# Finding the biaxial strain in the (0001) plane that gives SiGe (wurtzite) the wanted density

To find out which biaxial strain in the (0001) plane brought the density of SiGe (wurtzite) to 4.11 g/cm³ (within 0.01 g/cm³), I did a series of calculations in Quantum ESPRESSO with PBEsol. Only the settings -2.4, -1.6, -0.8 and 0 % were available for runs, so I could not check anything in between.

The first run, at −0.8 %, gave 4.00 g/cm³. Since stretching a crystal usually lowers its density and the current value was too low, the next run went to −1.6 %. That run gave 4.06 g/cm³. A linear estimate from the previous two points gave about −2.27 %. I ran the nearest available setting, −2.4 %, which gave 4.11 g/cm³. That matched the target of 4.11 g/cm³ within the tolerance, so I stopped.